# Finding a crystal of the required effective hole mass among crystals that contain aluminium

This search goes through 11 crystals that contain aluminium one at a time, calculating the effective hole mass with PBE+D3 in SIESTA 5.4.2, until one reaches 0.55 mₑ within 0.01 mₑ. For each candidate, the minimum direct gap from previous calculations is listed below.

| candidate | minimum direct gap (eV) |
|---|---|
| Al2AsP (R3m) | 2.217 |
| Ga3AlN4 (Pm) | 2.335 |
| Al2SeS (P-6m2) | 2.379 |
| AlGa4As5 (I-4) | 0.661 |
| AlN (wurtzite) | 4.253 |
| Al4SbAsP2 (Cm) | 0.934 |
| Al2GaAsP2 (I-4m2) | 1.724 |
| Al5P4N (Imm2) | 0.562 |
| Al7InP8 (R3m) | 1.966 |
| Al3InAs2P2 (R3m) | 1.675 |
| AlGa4P5 (I-4) | 2.084 |

As a guide: in earlier results for crystals that contain aluminium, a larger minimum direct gap usually came with a larger effective hole mass.

The first candidate is Al2GaAsP2, and its effective hole mass comes out as 0.26 mₑ. Below target, hence a candidate with a larger minimum direct gap: AlN, with 4.253 eV, giving 0.62 mₑ. As the result is above the target, the next candidate should have a smaller minimum direct gap. Al2SeS, at 2.379 eV, comes out at 0.55 mₑ. That matches the target of 0.55 mₑ. Search closed after three runs.